Runs with PBEsol in VASP determine at which pressure the mean nearest-neighbour distance of MnCdTe2 (R3m) comes to 2.685 Å, within 0.002 Å. Runs can be made at 0, 0.5, 1 and 2 GPa and at no other settings.

Starting at 0 GPa, the result is 2.723 Å. The current value is too high, and pressure usually brings the atoms closer together. The search therefore moves to 0.5 GPa, which yields 2.713 Å.

A straight line through the two latest results meets the target near 1.90 GPa, so 2 GPa is run next. It gives 2.685 Å. The result meets the target of 2.685 Å within tolerance, so the search stops here, after three runs.

The runs, listed in the order in which they were made:

| pressure (GPa) | mean nearest-neighbour distance (Å) |
|---|---|
| 0 | 2.723 |
| 0.5 | 2.713 |
| 2 | 2.685 |